### Matching the minimum direct gap of GaIn2Se3 (single layer) to a target through the strain along a shortest lattice vector under uniaxial stress

Question: which strain along a shortest lattice vector under uniaxial stress gives GaIn2Se3 (single layer) a minimum direct gap of 2.503 eV, to within 0.007 eV? Runs with GPAW 26.7.0 at the HSE06@PBE level settle it. Structures were relaxed beforehand with PBEsol. We can run at -1, -0.5, 0, +0.5 and +1 % and at no other setting.

First result: 2.615 eV, at -1 %. With the first run at an extreme setting and its value too high, the search can only continue to one side. 0 % gives 2.543 eV. A linear estimate from the last two runs puts the target at about +0.56 %, so we run the closest setting, +0.5 %, and get 2.506 eV. At +0.5 %, 2.506 eV meets the target of 2.503 eV, after three runs.

All runs, in the order made:

<table>
<tr><th>strain (%)</th><th>minimum direct gap (eV)</th></tr>
<tr><td>-1</td><td>2.615</td></tr>
<tr><td>0</td><td>2.543</td></tr>
<tr><td>0.5</td><td>2.506</td></tr>
</table>